**Screening crystals of space group R-3m for a target linear thermal expansion coefficient at 300 K**

Target: a linear thermal expansion coefficient at 300 K of 14.12 ×10⁻⁶/K, within 0.70 ×10⁻⁶/K, among 15 crystals of space group R-3m. Each candidate is calculated in turn with PET-OMAD-S in UPET. The table below lists the shear modulus of each candidate, taken from earlier calculations.

| candidate | shear modulus (GPa) |
|---|---|
| KLaO2 | 69.75 |
| CdPb3Te4 | 16.30 |
| NaTlO2 | 38.99 |
| LuHf2B6 | 203.07 |
| KBiS2 | 24.37 |
| Mg2PI | 25.23 |
| CsBiS2 | 22.69 |
| NaScO2 | 72.60 |
| RbBiS2 | 23.27 |
| LiRhO2 | 48.14 |
| Zr2TaB6 | 203.39 |
| Ca2PBr | 23.12 |
| Ba2AsCl | 15.66 |
| NaBiS2 | 25.89 |
| Al4C3 | 105.57 |

Within crystals of space group R-3m, the shear modulus and the linear thermal expansion coefficient at 300 K have tended to move in opposite directions: those with a higher shear modulus mostly have a smaller linear thermal expansion coefficient at 300 K. This informs the choice.

Run 1: CdPb3Te4, with 22.30 ×10⁻⁶/K. That is too high, so a crystal with a higher shear modulus is next: NaScO2, with a shear modulus of 72.60 GPa. It gives 13.85 ×10⁻⁶/K. Since this crystal fits, the search stops after two runs.